## Finding the pressure at which Al2InF9 (P4/mmm) reaches a chosen band gap

This part asks at which pressure the band gap of Al2InF9 (P4/mmm) comes to 4.75 eV, with a tolerance of 0.03 eV. To answer this, calculations were run with PBEsol in Quantum ESPRESSO. No settings other than 0, 1.5, 3 and 6 GPa can be used in the calculations.

The first run, at 0 GPa, gives 4.45 eV. Since the first result was too low and it came from the setting at the very end of the range, the search had to move in the only direction left. This led to 3 GPa, which gave 4.74 eV. With this value inside the tolerance, the search is finished.